## Control of the mean nearest-neighbour distance of AuTe2I (Pmma) by the strain along [010] under uniaxial stress

To find where the mean nearest-neighbour distance of AuTe2I (Pmma) equals 2.8867 Å within 0.0006 Å, we vary the strain along [010] under uniaxial stress and calculate each setting with r2SCAN in VASP. We compute this quantity only at -2.4, -1.6, -0.8 and 0 %.

A first calculation at 0 % gives 2.8916 Å. With the current value too high, we turn to -0.8 %, because stretching a crystal usually moves its atoms apart. This run yields 2.8882 Å.

Moving further, to -2.4 %, gives 2.8820 Å, as the previous step went the right way but stopped short of the target. The runs at -2.4 % and -0.8 % enclose the target. A run at -1.6 %, in between, gives 2.8850 Å. The results for -1.6 % and -0.8 % enclose the target of 2.8867 Å, but the available settings do not allow a closer approach. The nearest result comes from -0.8 % and equals 2.8882 Å. Linear interpolation gives an estimate of about -1.18 % for the target.

The following table collects every run in the order we carried it out.

| strain (%) | mean nearest-neighbour distance (Å) |
|---|---|
| 0 | 2.8916 |
| -0.8 | 2.8882 |
| -2.4 | 2.8820 |
| -1.6 | 2.8850 |